The question addressed here is at which biaxial strain in the (001) plane the phonon-limited electron mobility at 300 K normal to the strained plane of LiC (Immm) comes to 90.6 cm²/(V s) within 1.0 cm²/(V s). Calculations with PBEsol in Quantum ESPRESSO provide the answer. For the mobility, the bands were fitted to HSE06 in VASP, and the electron–phonon couplings come from a GGA in Quantum ESPRESSO. Runs can be carried out at -0.8, 0, +0.8 and +1.6 %, and at no other setting.

At 0 %, the initial run gives 102.6 cm²/(V s). The result lies above the target. Since one run alone does not indicate the direction, a second run follows at -0.8 %, giving 109.5 cm²/(V s). A straight line through the last two runs reaches the target at about +1.39 %. The nearest available setting is +1.6 %, which gives 85.7 cm²/(V s). The last two runs, joined by a straight line, point to roughly +1.11 %. At +0.8 %, the closest setting that can be used, the result is 90.9 cm²/(V s). This satisfies the tolerance, which concludes the search.